This search looks for a crystal with a minimum optical phonon frequency of 43.0 cm⁻¹, within 4.0 cm⁻¹, among 13 crystals of space group Imm2. Each candidate in turn gets a PBEsol calculation in Quantum ESPRESSO. We already know the mean atomic mass of each candidate. The values follow.

```
candidate  mean atomic mass (u)
GaB2P3                     30.7
LiNO2                      13.2
Al2GaBi2P                  95.4
Al2GaAs2P                  50.8
Al2GaSb2P                  66.4
Ga3SbAsP                   72.8
TaNbSb2                   129.3
Zn2BeSe2S                  55.0
Zn3SeS2                    56.5
CdHg2Se3                  125.1
Al3As2P                    43.6
AlGaInP3                   50.7
Al3AsPN                    33.5
```

Among crystals of space group Imm2, a higher mean atomic mass mostly goes with a lower minimum optical phonon frequency, according to earlier results. The search uses this to choose among the candidates.

For the first candidate, Al2GaAs2P, the calculation yields a minimum optical phonon frequency of 90.6 cm⁻¹. Since the value is too high, the next choice is Al2GaBi2P, with a higher mean atomic mass of 95.4 u. The calculation returns 37.8 cm⁻¹. The result lies below the target. We move to a lower mean atomic mass and take Al2GaSb2P (66.4 u), which yields 60.8 cm⁻¹. This is too high, so the next candidate has a higher mean atomic mass: Ga3SbAsP, at 72.8 u. It gives 56.6 cm⁻¹. This concludes the search with no crystal found. The data collected so far, together with the rule that steers the search, require mean atomic mass between 72.8 u and 95.4 u for a crystal at 43.0 cm⁻¹. None of the remaining candidates meets this condition. The closest case is that of Al2GaBi2P, at 37.8 cm⁻¹, and the search stops after four runs.